Our aim was to find a candidate among 14 crystals of four elements with a mean nearest-neighbour distance within 0.040 Å of 2.229 Å. The calculations were done one crystal at a time in MACE with MACE-MPA-0+D3(BJ).

The table below lists the mean atomic mass of each candidate, which we already know.

\begin{tabular}{lrr}
\hline
candidate & structure & mean atomic mass (u) \\
\hline
Hg8Te6SeS & Pmm2 & 155.08 \\
HfTiPb2O6 & I4mm & 73.68 \\
BeCd2HgTe4 & Pmm2 & 118.10 \\
ZnCd3Te2Se2 & Cmm2 & 101.97 \\
Ga2In2SbAs3 & Pm & 89.45 \\
Zr5HfN6O3 & Cm & 51.11 \\
Al2Ga3As4P & R3m & 59.38 \\
SiGeSn2O8 & R3m & 38.84 \\
LuTaSi2O8 & I-4 & 45.01 \\
LaAl2BiO6 & R32 & 49.78 \\
In6SbAs2P3 & P31m & 87.79 \\
Sc2AlIn2N5 & C2/m & 41.66 \\
BaHfAl2O6 & I-42m & 46.58 \\
AlIn5WO12 & P1 & 51.42 \\
\hline
\end{tabular}

Earlier results for crystals of four elements show that those with a higher mean atomic mass mostly have a larger mean nearest-neighbour distance. We used this to guide which candidate to try.

The first candidate is AlIn5WO12, and its mean nearest-neighbour distance comes out as 1.988 Å. This is lower than we want, so we went to HfTiPb2O6, whose mean atomic mass of 73.68 u is higher. We get 2.075 Å. A linear estimate based on the last two results gives a mean atomic mass of about 113.08 u. Of the remaining crystals, BeCd2HgTe4 is closest at 118.10 u, and its result is 2.640 Å. Drawing a straight line through the two latest results, we expect the target near a mean atomic mass of 85.79 u. The closest remaining candidate is In6SbAs2P3 at 87.79 u, which gives 2.594 Å. That is where we had to stop. Our results and the search rule point to a mean atomic mass somewhere between 73.68 u and 87.79 u, and none of the candidates left on the list sits in that range. HfTiPb2O6 came closest, with 2.075 Å.